To find a crystal with a formation energy of -0.3937 eV/atom within 0.0400 eV/atom among 12 crystals of space group Pmm2 that contain silicon, candidates are calculated one after another with PET-OMat-S in UPET.

The following table collects the mean nearest-neighbour distance of each candidate from earlier calculations.

| candidate | mean nearest-neighbour distance (Å) |
|---|---|
| NbSiSnC | 2.15 |
| Si3Ge3PbC | 2.20 |
| ZrHfV2Si4 | 2.55 |
| VSiSnC | 2.12 |
| CoIrSiGe | 2.40 |
| Si3GeC2 | 2.00 |
| Co5Ni3Si2Ge2 | 2.33 |
| TaSiSnC | 2.14 |
| ZrSi5Ge2C4 | 2.05 |
| ZrTa3Si4 | 2.67 |
| La4Mn3FeSi4 | 2.61 |
| HfTiW2Si4 | 2.59 |

For crystals of space group Pmm2 that contain silicon, earlier results link a larger mean nearest-neighbour distance with a lower formation energy in most cases, which indicates where to look next.

First, NbSiSnC is calculated, giving a formation energy of 0.4746 eV/atom. Since the result exceeds the target, the next choice is La4Mn3FeSi4, whose mean nearest-neighbour distance of 2.61 Å is larger. It yields -0.5271 eV/atom. Following a straight line through the two latest results, the target lies at a mean nearest-neighbour distance near 2.55 Å, so ZrHfV2Si4 (2.55 Å), the nearest remaining candidate, is tried and gives -0.4398 eV/atom. This is too low, so a crystal with a smaller mean nearest-neighbour distance is next: CoIrSiGe, with 2.40 Å. It gives -0.2256 eV/atom. The results so far, read with the rule that directed the search, narrow the mean nearest-neighbour distance of the wanted crystal to the range from 2.40 Å to 2.55 Å. No candidate not yet computed falls within it, so the search ends here after four runs. The best approach to the target of -0.3937 eV/atom was -0.4398 eV/atom, obtained for ZrHfV2Si4.